For Ga4As3P (Amm2), runs with r2SCAN+rVV10 in the unnamed code search for the biaxial strain in the (001) plane that brings the strain normal to the plane to 2.7 %, within 0.3 %. At settings other than -3, -1.5, +1.5 and +3 %, no runs can be done.

At +1.5 %, the first run gives -1.3 %. The value so far is too low. Since a crystal that is stretched in a plane usually gets thinner across it, the next run moves to -3 %, which gives 2.6 %. This falls within the tolerance, so the search for 2.7 % ends with two runs.